The question is which strain along [010] under uniaxial stress brings the density of In2SbCl (Pmn2_1) to 5.590 g/cm³, within 0.005 g/cm³. It is answered by PBEsol calculations carried out with the unnamed code. Runs are available at -2, -1, 0, +1 and +2 % and at no intermediate or further settings.

Starting at +1 %, the calculated value is 5.565 g/cm³.

Because stretching a crystal usually lowers its density, a value that is too low indicates which side to search. The next setting was 0 %, and the result was 5.591 g/cm³.

The result is within the tolerance, which ends the search. In total, two runs were needed.

By interpolation between the runs, the value 5.590 g/cm³ corresponds to about +0.04 %.